## Crystals of space group P3m1: selection by mean nearest-neighbour distance

The search covers 12 crystals of space group P3m1, with the goal of a mean nearest-neighbour distance of 2.69 Å to within 0.03 Å. Candidates are calculated one by one with PBEsol as implemented in VASP.

The table lists each candidate together with its mean atomic mass, which is already known.

```
candidate	mean atomic mass (u)
AlGaBiSb	107
SiGe2SnO8	35
Al5In3P8	45
CoPt2W2Si4	103
Fe2CuPd	70
Mg4Hg2SeS5	61
ZnCd7Te8	117
Cd4Hg2Te3Se3	123
HfSi4GeC6	36
CoHgSeO	89
YBiO3	69
SiGe3Sn3C	77
```

Among crystals of space group P3m1, a higher mean atomic mass has mostly gone with a larger mean nearest-neighbour distance in earlier results, and the search makes use of this.

Starting with SiGe3Sn3C, the search obtains a mean nearest-neighbour distance of 2.41 Å. This is too low, so the next candidate should have a higher mean atomic mass: CoPt2W2Si4, with 103 u. It gives 2.41 Å. Because the last result is too low, the search moves to a crystal with a higher mean atomic mass, namely Cd4Hg2Te3Se3 (123 u). The result is 2.70 Å. Since this result is within the tolerance of the target value, the search among the candidates is complete.